We want to find the biaxial strain in the (0001) plane at which Ge (P6_3/mmc) has a mean nearest-neighbour distance of 2.512 Å, within 0.002 Å. The runs are done with PET-OMat-S in UPET 0.3.1. Keep in mind that calculations are available only at -2.4, -1.2, 0, +1.2 and +2.4 %, so the answer has to be one of these settings.

We start at 0 % and obtain 2.495 Å.

So far the result is too low. Recall that stretching a crystal usually moves its atoms apart. Following that, we try +1.2 % next and obtain 2.507 Å.

We moved in the right direction but fell short, so the next run is at +2.4 %, further on. It gives 2.511 Å.

This is within the tolerance, so the search stops here.

Below, the runs described above are listed in the order in which they were carried out.

| strain (%) | mean nearest-neighbour distance (Å) |
|---|---|
| 0 | 2.495 |
| 1.2 | 2.507 |
| 2.4 | 2.511 |